## Which thickness of a film with (11-20) faces gives MgZn2CdS4 (R3m) the required mean nearest-neighbour distance

We search for the thickness of a film with (11-20) faces that brings the mean nearest-neighbour distance of MgZn2CdS4 (R3m) to 2.284 Å within 0.002 Å, using PBEsol in VASP 6.6.1. The setup permits calculations at 3.9, 5.9, 7.8 and 9.8 Å and at no other settings.

At 9.8 Å, the first run yields 2.329 Å. The search opens at the extreme end of the range, and the result there is too high. That leaves settings on one side only. We run 5.9 Å next and obtain 2.314 Å. The direction is right and the step too small. A run further on, at 3.9 Å, yields 2.285 Å. That meets the target of 2.284 Å within the tolerance, and the search stops.